For Zn5TeSe3S (Imm2), the strain normal to the plane depends on the biaxial strain in the (001) plane. Runs with PBE in the unnamed code find the biaxial strain in the (001) plane that gives 0.833 %, within 0.200 %. The choice of setting is limited to -1.6, -0.8, +0.8 and +1.6 %.

The first run, at -1.6 %, gives 1.797 %. The value so far is too high. Since a crystal that is stretched in a plane usually gets thinner across it, the next setting is -0.8 %. It gives 0.903 %. The target 0.833 % is met within the tolerance. The search ends here.